We sought the strain along [0001] under uniaxial stress at which the volume per atom of Ga5SbAs4 (R3m) reaches 24.848 Å³, within 0.040 Å³, using PET-OMat-S calculations in UPET. Only the settings -2.4, -1.2, 0, +1.2 and +2.4 % are accessible in the present set of runs.

Our initial setting of 0 % gives 25.043 Å³. At this stage the result was too high. It is known that stretching a crystal usually gives it more volume, so −2.4 % was chosen next, giving 24.675 Å³. Linear estimation from the last two results places the target near −1.3 %, so we ran −1.2 %, which yields 24.852 Å³. The result agrees with the target of 24.848 Å³ within the tolerance, so the search stopped here.